## A search through crystals of four elements for a given effective electron mass

Which of 15 crystals of four elements has an effective electron mass of 0.236 mₑ, within 0.020 mₑ? We calculate the effective electron mass for one candidate at a time. Each run uses PBEsol in Quantum ESPRESSO.

The minimum direct gap of each candidate was calculated earlier. The next table gives these values.

| candidate | minimum direct gap (eV) |
|---|---|
| BaCaHf2O6 (Pmm2) | 3.84 |
| TiSi2SnO8 (Pmmm) | 1.44 |
| ScAl2GaO6 (Pm) | 3.49 |
| La2AlInO6 (R-3) | 4.33 |
| Sc3Al3Ga2N8 (Pm) | 2.81 |
| Al3GaAs2P2 (R3m) | 1.58 |
| ZrSiGe4N8 (R3m) | 1.84 |
| ScAl2InN4 (R3m) | 2.38 |
| Y2ScGaN4 (R3m) | 1.31 |
| KYTi2O6 (Amm2) | 2.76 |
| YGaInN3 (Imm2) | 0.78 |
| BaGaBO4 (Pnma) | 3.77 |
| Cs2NaAlCl6 (Fm-3m) | 4.07 |
| Ba3ZrTi2O9 (P-3m1) | 2.29 |
| YBi2O4F (P4/mmm) | 1.30 |

For crystals of four elements, earlier results link two properties. A larger minimum direct gap mostly comes with a larger effective electron mass. We pick candidates with this in mind. Al3GaAs2P2 is calculated first. Its effective electron mass is 0.326 mₑ. This is too high. So we pick a crystal with a smaller minimum direct gap: Y2ScGaN4, with 1.31 eV. It gives 0.290 mₑ. A straight line through the last two results puts the target at a minimum direct gap of about 0.91 eV. Of the remaining candidates, YGaInN3 comes nearest, with 0.78 eV. It gives 0.105 mₑ. A linear estimate from the last two results points to a minimum direct gap near 1.16 eV. The closest remaining candidate is YBi2O4F (1.30 eV). The result is 0.246 mₑ. The result is close enough to the target. This crystal is the answer.